Finding the biaxial strain in the (001) plane at which Al8Cu2PtRu (C222) reaches a target mean nearest-neighbour distance

We want the biaxial strain in the (001) plane at which Al8Cu2PtRu (C222) has a mean nearest-neighbour distance of 2.528 Å. A tolerance of 0.001 Å is allowed. The runs use r2SCAN in VASP. Only -2.25, -1.5, -0.75 and 0 % can be used as settings.

The search begins at 0 %, where the value is 2.535 Å. The current result is too high. We know that stretching a crystal usually moves its atoms apart. So we move to −0.75 %. The result there is 2.528 Å. Close enough. The search stops after two runs.